Finding the biaxial strain in the (001) plane that gives Ga2InSbN2 (Imm2) a chosen volume per atom

For Ga2InSbN2 (Imm2), the volume per atom should reach 17.07 Å³, within 0.04 Å³. The task is to find the biaxial strain in the (001) plane at which this happens. Each run is a PBEsol calculation in SIESTA. Results can be computed for -2, -1, 0, +1 and +2 %, but not for any other setting.

The first run, at 0 %, gives 17.25 Å³. So far the result is too high. Since stretching a crystal usually gives it more volume, the next setting should be −2 %. The run with −2 % gives 16.84 Å³.

A linear estimate from the last two runs puts the target near −0.9 %. The closest setting I can use is −1 %. The result there is 17.05 Å³. The target of 17.07 Å³ is met within the tolerance. The search took three runs.